The task was to find the strain along [100] under uniaxial stress that brought the band gap of Sr2MgMoO6 (I4/m) to 2.311 eV, within 0.004 eV. Calculations were done with optB86b-vdW in VASP. Before these calculations, the crystal structures were relaxed with PBEsol. The search was limited to the settings for which runs were possible, namely -2.4, -1.2, 0, +1.2 and +2.4 %.

At -2.4 %, the first result was 2.321 eV. Because the first run, at an extreme setting, already gave a value that was too high, the search could only move in one direction. 0 % came next and gave 2.297 eV. A linear estimate from the last two runs put the target near -1.4 %, so we ran at -1.2 %, the closest setting available. It gave 2.308 eV. This was within the tolerance, and the search ended after three runs.